We search 10 crystals of space group Cmmm for one with a Debye temperature of 384.2 K within 10.0 K, calculating Debye temperature with MACE-MPA-0 in MACE for one candidate at a time. From earlier calculations, the candidates have the following mean nearest-neighbour distances:

\begin{tabular}{lr}
\hline
candidate & mean nearest-neighbour distance (Å) \\
\hline
MnFe2Ni9 & 2.49 \\
Co2NiPt & 2.57 \\
Ba2SrHf2TiO9 & 2.19 \\
Ni5Si3 & 2.36 \\
FeNi2Pt & 2.60 \\
ZrHf2NbO8 & 2.08 \\
CeNi4Sn & 2.54 \\
SrPd4Pt & 2.79 \\
Ca8Bi4SO & 2.76 \\
TiNbS4 & 2.40 \\
\hline
\end{tabular}

Earlier results for crystals of space group Cmmm show that a larger mean nearest-neighbour distance mostly accompanies a lower Debye temperature. This trend guides the choice of candidates. For SrPd4Pt, the first candidate, the calculated Debye temperature is 264.0 K. The value falls short of the target. MnFe2Ni9, whose mean nearest-neighbour distance is smaller at 2.49 Å, is calculated next. It gives 509.3 K. Linear estimate: mean nearest-neighbour distance of about 2.64 Å. Among the remaining candidates, FeNi2Pt (2.60 Å) is nearest and yields 375.2 K. This crystal is therefore identified as the one sought, and no further candidates are examined.